# Finding a crystal with a given work function among films with (100) faces that contain copper

Here the question is which of 15 films with (100) faces that contain copper reaches a work function of 5.3 eV within 0.1 eV, answered by calculating one candidate at a time with PBEsol in Quantum ESPRESSO. For reference, the table below lists the mean nearest-neighbour distance of all candidates, taken from earlier calculations.

```
candidate	crystal structure	film	mean nearest-neighbour distance (Å)
SrCu2Sb2(100)	P4/nmm	6.8 Å	2.7249
AlCu(100)	C2/m	10.8 Å	2.4431
CoNiCu(100)	C2/m	18.3 Å	2.4204
ZnAl4Cu(100)	I422	6.1 Å	2.4918
Cu2GeSe3(100)	Imm2	8.0 Å	2.3476
TiAl2Cu(100)	Pmn2_1	8.2 Å	2.5795
Cu2Pt(100)	I4/mmm	6.9 Å	2.4682
Al4CuRu(100)	I422	5.9 Å	2.4770
Al2CoCu(100)	Pmn2_1	4.1 Å	2.3852
InCuF4(100)	C2/m	10.3 Å	2.0259
Zr3Cu2Rh(100)	Cmmm	4.5 Å	2.6105
ZrCuSiAs(100)	P4/nmm	5.5 Å	2.5153
Cu3Si(100)	I4/mmm	5.4 Å	2.4724
Al2Cu(100)	I4/mcm	12.0 Å	2.4901
HfTiCu2Ge2(100)	I4mm	5.5 Å	2.5169
```

Among films with (100) faces that contain copper, a larger mean nearest-neighbour distance has mostly gone with a smaller work function in earlier results, and the choice of candidates follows this trend. The search opens with Zr3Cu2Rh(100), whose work function comes out at 3.7 eV. Below target. Next is InCuF4(100), chosen for its smaller mean nearest-neighbour distance (2.0259 Å), with the result 5.3 eV. Hence this crystal is the one being looked for, and no further candidates need to be examined.